This part of the data set records a search for the strain along [100] under uniaxial stress that brings the density of WMoN2 (Pmm2) to 12.922 g/cm³, to within 0.010 g/cm³, using calculations with LDA in SIESTA 5.4.2. The settings available for runs are -1.5, -0.75, 0, +0.75 and +1.5 %, and each run uses exactly one of them.

At +0.75 %, the starting point, the calculation yields 12.873 g/cm³. The value so far was too low, and since stretching a crystal usually lowers its density, the search moved to 0 %, which gave 12.924 g/cm³. With this the search was complete, since the result is within the tolerance. Between the runs, exactly 12.922 g/cm³ would correspond to about +0.029 %, as estimated by interpolation.